### Finding the strain along [0001] under uniaxial stress at which AuSn (NiAs type) reaches a target volume per atom

Calculations with MS2 in GPAW determine at which strain along [0001] under uniaxial stress the volume per atom of AuSn (NiAs type) reaches 22.295 Å³ within 0.009 Å³. Computations were restricted to -1, -0.5, 0, +0.5 and +1 %.

A first run at 0 % gives 22.337 Å³. Because stretching a crystal usually gives it more volume, a value that is too high calls for -1 %. This gives 22.245 Å³. From a straight line through the last two results, the target lies at about -0.46 %. We run at -0.5 %, the nearest setting available, and obtain 22.291 Å³. With 22.291 Å³ at -0.5 %, the target of 22.295 Å³ is reached after three runs.